### Target density of states near the Fermi level in crystals that contain molybdenum: candidate search

Among 9 crystals that contain molybdenum, one with a density of states near the Fermi level of 0.22 states/eV per atom ± 0.02 states/eV per atom is sought. Each candidate is calculated in turn, using PBEsol in PySCF. All crystal structures come from a prior relaxation with r2SCAN. Known mean atomic mass for all candidates:

| candidate | structure | mean atomic mass (u) |
|---|---|---|
| W2MoSi3Ge3 | I4mm | 85.09 |
| Al4Ir2Ru2Mo | P3m1 | 87.83 |
| MoSi2C3 | P3m1 | 31.36 |
| TaNbMo2P4 | Amm2 | 73.71 |
| AlMoB | Cmcm | 44.58 |
| W2Mo5 | C2/m | 121.06 |
| AlMo3 | Pm-3n | 78.71 |
| MoN | WC type | 54.98 |
| Nb3Ru4Mo | Pmmm | 97.37 |

The choice relies on earlier results for crystals that contain molybdenum: where the mean atomic mass is higher, the density of states near the Fermi level is mostly higher.

Starting with MoN, the calculation gives 0.54 states/eV per atom. Above target. MoSi2C3, whose mean atomic mass is lower at 31.36 u, gives 0.23 states/eV per atom. This crystal matches the target of 0.22 states/eV per atom. The search ends after two runs.